At which thickness of a film with (100) faces does the electron affinity of Rb2SiI5Br (I4mm) reach 5.164 eV, within 0.040 eV? We answer this with a series of r2SCAN calculations in the unnamed code. Only the settings 3.9, 7.9, 11.8 and 15.8 Å were available for the calculations, and any answer must be drawn from them.

We begin at 7.9 Å, which yields 4.948 eV. This is too low, and a single run does not show which way to go, so a second run is made at 15.8 Å. It gives 5.243 eV. With the target bracketed by the runs at 7.9 Å and 15.8 Å, the next calculation at 11.8 Å gives 5.153 eV. That is close enough to the target of 5.164 eV, and the search is complete after three runs.